Using TASK in GPAW 26.7.0, we search for the strain along [001] under uniaxial stress at which the minimum direct gap of BaCu2O2 (I4_1/amd) equals 2.24 eV to within 0.01 eV. The starting point for these calculations was a set of structures already relaxed with HSE06. In answering this, we are restricted to the settings at which a run can be made, namely 0, +1, +2 and +3 %.

The first run, at 0 %, gives 2.15 eV. A value that is too low at an end of the range tells us which way to go, since settings exist on one side only. The next step is +2 %, and this run gives 2.34 eV. The straight line through the two most recent runs crosses the target at about +0.9 %. Taking the closest available setting, +1 %, we find 2.24 eV. This meets the target of 2.24 eV within the tolerance, which brings the search to an end.